# Finding the strain along [0001] under uniaxial stress that gives BaAlBO3F2 (P-62c) its desired density

The aim here is to find the strain along [0001] under uniaxial stress at which BaAlBO3F2 (P-62c) attains a density of 4.51 g/cm³, to within 0.01 g/cm³. The answer comes from calculations with r2SCAN, run in VASP 6.6.1. Within this study, a crystal can be computed at -1.5, -0.75, 0, +0.75 and +1.5 % only.

The first run, at −1.5 %, gives 4.53 g/cm³. It is well established that stretching a crystal usually lowers its density. As the current result was too high, the setting −0.75 % was the sensible next choice, and it returned 4.51 g/cm³. The result falls within the tolerance, which concludes the search.